Problem: from 12 crystals that contain arsenic, find a crystal with a band gap of 1.649 eV (tolerance 0.070 eV). The band gap is computed with PW91 in PySCF 2.15.1 for one candidate at a time. Before these calculations, the structures had been relaxed with a different method, PBEsol. The mean atomic mass of each candidate is already known and listed below.

| candidate | structure | mean atomic mass (u) |
|---|---|---|
| In3SbAs2 | P3m1 | 102.7 |
| Al2SbAs | P3m1 | 62.7 |
| AlAs | zinc blende | 51.0 |
| Al2AsP | P3m1 | 40.0 |
| Bi4Sb3As | R3m | 159.5 |
| CdAs | Pbca | 93.7 |
| ZnSnAs2 | I-42d | 83.5 |
| Tl3AsSe3 | R3m | 132.1 |
| SiPbAs2 | R3m | 96.3 |
| GaAs | wurtzite | 72.3 |
| AlBAs2 | P-4m2 | 46.9 |
| TbAs | rock salt | 116.9 |

For crystals that contain arsenic, earlier results suggest that a higher mean atomic mass usually comes with a smaller band gap, so the choice follows that trend.

We start with Tl3AsSe3, which gives 0.286 eV. The last value is too low. Choosing a lower mean atomic mass leads to AlAs, with a mean atomic mass of 51.0 u, which gives 1.654 eV. Since this value is within the tolerance of the target, the crystal is the one sought, found after two runs.